We search 11 crystals that contain lanthanum for one with a volume per atom of 12.73 Å³ to within 0.90 Å³, running PBE calculations in VASP 6.6.1 one candidate at a time. We already have the mean atomic mass for all candidates, as listed below.

```json
[
  {"candidate": "La4Fe3Sn8 (Pmm2)", "mean atomic mass (u)": 111.5},
  {"candidate": "LaYGeO4 (I4mm)", "mean atomic mass (u)": 52.1},
  {"candidate": "Cs2La2Sb2O (Imm2)", "mean atomic mass (u)": 114.7},
  {"candidate": "NaLaSbI (P4/mmm)", "mean atomic mass (u)": 102.6},
  {"candidate": "LaNO4 (I4_1/amd)", "mean atomic mass (u)": 36.2},
  {"candidate": "LaIn2Fe4Ni5 (P4/mbm)", "mean atomic mass (u)": 73.8},
  {"candidate": "LiLaHfTiO6 (F-43m)", "mean atomic mass (u)": 46.8},
  {"candidate": "LaNiP (P6_3/mmc)", "mean atomic mass (u)": 76.2},
  {"candidate": "LaCuO2 (R-3m)", "mean atomic mass (u)": 58.6},
  {"candidate": "LaSmCrGa6 (F-43m)", "mean atomic mass (u)": 84.4},
  {"candidate": "LaMn2Zn3 (Cmcm)", "mean atomic mass (u)": 74.2}
]
```

We let earlier results for crystals that contain lanthanum guide the choice. In those, the ones with a higher mean atomic mass mostly have a larger volume per atom.

1. First up is Cs2La2Sb2O. Its volume per atom is 35.95 Å³.
2. Since the result is above the target, we pick a crystal with a lower mean atomic mass, namely LaNO4 (36.2 u). It gives 12.64 Å³.

This is close enough, so the search ends with this crystal after two runs.